At which strain along [010] under uniaxial stress does the uniaxial stress of FeNiB2 (Pmc2_1) reach -3.0 GPa, within 0.6 GPa? I ran PBEsol calculations in VASP to find out. For this check, the available settings are -1.6, -0.8, +0.8 and +1.6 %, so the answer has to come from one of those.

Run 1 at -1.6 % comes out at -6.7 GPa. More stretching needs more tensile stress. Given that the value is too low, -0.8 % is the sensible next setting, and it gives -3.2 GPa. So -0.8 % it is, with -3.2 GPa, close enough to -3.0 GPa. That took two runs.